# Finding the strain along [100] under uniaxial stress at which SiGe3O8 (Immm) reaches a target band gap

The question here is at which strain along [100] under uniaxial stress the band gap of SiGe3O8 (Immm) reaches 2.53 eV, within 0.02 eV, and we answer it with MS2 calculations in VASP. The starting point is a set of structures relaxed with PBE, a different method from the one behind these results. Now, runs can be done at -3.6, -2.4, -1.2 and 0 %, but not at any other setting.

Our opening run at 0 % yields 2.26 eV.

An extreme setting was tried first, and its value is too low. The search therefore moves to the remaining side, starting with -2.4 %, which yields 2.54 eV. That result is within the tolerance, and the search ends.